Among 11 crystals that contain ruthenium, I wanted to find one with a mean nearest-neighbour distance of 1.941 Å, allowing 0.030 Å. Rather than calculating all of them, I computed the mean nearest-neighbour distance with LDA in SIESTA for one candidate after another.

The candidates and their known mean atomic masses are as follows.

| candidate | structure | mean atomic mass (u) |
|---|---|---|
| RuO2 | rutile | 44.36 |
| Ga2Ru | P4/mmm | 80.17 |
| CoNiRuSi6 | Imm2 | 43.02 |
| MnAlRu2 | Heusler | 71.02 |
| Hf2Ru3N5 | I4/mmm | 73.02 |
| TaAlRu2 | P4/mmm | 102.52 |
| Hf3CoRu2B3 | Amm2 | 92.11 |
| NbRuO4 | Pmn2_1 | 43.00 |
| PdRu | P4/nmm | 103.75 |
| FeRuBi2O6 | R3 | 67.09 |
| RuGe2 | Cmce | 82.11 |

My choice is guided by earlier results for crystals that contain ruthenium, in which those with a higher mean atomic mass mostly also show a larger mean nearest-neighbour distance.

A first calculation, for FeRuBi2O6, gives 2.060 Å.

This is too high, so I turned to a crystal with a lower mean atomic mass: RuO2, whose mean atomic mass is 44.36 u. It gives 1.923 Å.

With this, I have found the crystal sought. The search took two runs.